# Matching a set maximum zone-centre phonon frequency without LO shift within crystals that contain fluorine

One candidate at a time, the maximum zone-centre phonon frequency without LO shift of 8 crystals that contain fluorine is calculated with PBEsol in VASP 6.6.1 until one comes to 241.0 cm⁻¹, within 10.0 cm⁻¹. Earlier calculations give the volume per atom of each candidate:

| candidate | structure | volume per atom (Å³) |
|---|---|---|
| NaF | rock salt | 12.398 |
| K2InAgF6 | Fm-3m | 17.267 |
| Sr2AsF | P4/mmm | 25.471 |
| ZnCdF4 | Cmmm | 13.450 |
| Li3OF | Pm-3m | 9.727 |
| Li2ZrF6 | P-31m | 11.009 |
| CaZnAsF | P4/nmm | 16.980 |
| Cs2NaInF6 | Fm-3m | 17.453 |

The choice follows a trend seen in earlier results for crystals that contain fluorine: where the volume per atom is larger, the maximum zone-centre phonon frequency without LO shift is mostly lower.

The search starts with K2InAgF6, which gives 502.2 cm⁻¹. The result exceeds the target. Next is a crystal with a larger volume per atom, Sr2AsF (25.471 Å³), which gives 238.3 cm⁻¹. This is the crystal sought, and the search ends.